# BiSbTe3 (single layer): steering its band gap with the biaxial strain in its plane

Which biaxial strain in its plane brings the band gap of BiSbTe3 (single layer) to 0.821 eV, give or take 0.010 eV? Runs with PBEsol in GPAW settle it. The available runs cover -0.75, 0, +0.75 and +1.5 % and nothing in between.

The first run, at 0 %, gives 0.771 eV. To see which way the value moves after a first result that is too low, we add a run at +0.75 % and obtain 0.697 eV. A straight line through the last two runs reaches the target at about -0.51 %. The nearest available setting is -0.75 %, which gives 0.825 eV. This lies close enough to the target to end the search.